# Finding the pressure that gives KCdI3 (cubic perovskite) a desired lattice parameter a

At which pressure does the lattice parameter a of KCdI3 (cubic perovskite) come to 5.595 Å, within 0.020 Å? We settle this by calculations with CHGNet 0.3.0 in the chgnet package. Calculations are available only at the following settings: 0, 2, 4, 6 and 8 GPa.

A first calculation at 0 GPa yields 6.002 Å.

With the result too high, we can rely on a simple physical fact: pressure usually shortens the lattice parameters. The setting that this suggests next is 2 GPa, and it gives 5.841 Å.

The last step went the right way but not far enough, so we go on to 4 GPa, which gives 5.706 Å.

A linear estimate from the last two points puts the target near 5.6 GPa, so we run at 6 GPa, the closest setting, and obtain 5.588 Å.

That is close enough to the target of 5.595 Å, and the search stops.